## The pressure that gives ZnPbSeS (P4/mmm) a chosen lattice parameter c

Task: find the pressure at which the lattice parameter c of ZnPbSeS (P4/mmm) reaches 5.780 Å, within 0.010 Å. Calculations with PBE in GPAW answer this. At 0, 2, 4 and 6 GPa a run is possible, and at no other setting.

The first run, at 0 GPa, gives 5.859 Å.

So far the result is too high, and pressure usually shortens the lattice parameters. That points to 4 GPa, which gives 5.717 Å.

By a linear estimate, the target lies near 2.2 GPa. The next run uses the nearest setting, 2 GPa, and returns 5.781 Å.

Here the search ends, since the result is within the tolerance.